### The density of crystals of space group Pmma: a screening

Which of 12 crystals of space group Pmma has a density of 3.46 g/cm³, within 0.30 g/cm³? We calculate the density with PBE in Quantum ESPRESSO 7.5, one candidate at a time. Each candidate comes with a known mean atomic mass, as listed below:

```
candidate  mean atomic mass (u)
SiC                       20.05
LaHfNO2                   72.68
TiNbRu2                   85.73
LaZrNO2                   55.23
MgCd                      68.36
HfSiO4                    45.10
WMoN2                     76.95
S                         32.06
RbCaIBr2                  82.45
VWN2                      65.70
SiSn                      73.40
LaTiNO2                   46.56
```

The choice follows a trend from earlier results for crystals of space group Pmma: those with a higher mean atomic mass mostly have a higher density.

The first candidate, LaZrNO2, gives 6.28 g/cm³. A lower mean atomic mass should bring the value down, so we try S (32.06 u) and find 2.21 g/cm³. From a straight line through the last two results, the target corresponds to a mean atomic mass of about 39.18 u. Of the crystals left, HfSiO4 (45.10 u) fits best and returns 3.25 g/cm³. The crystal thus fulfils the condition, and the search ends after three runs.